The biaxial strain in the (0001) plane at which the density of Ti2TeSe3 (P3m1) reaches 5.74 g/cm³, within 0.01 g/cm³, is sought. It is determined by calculations with LDA in CP2K 2026.2. Only the settings -1, -0.5, 0, +0.5 and +1 % can be used for runs.

The first run, at 0 %, gives 5.77 g/cm³.

A value that is too high has been obtained up to this point. Given that stretching a crystal usually lowers its density, the next run is made at +0.5 %. The result is 5.74 g/cm³.

Agreement with the target within the tolerance is reached, and the search is closed, two runs having been made.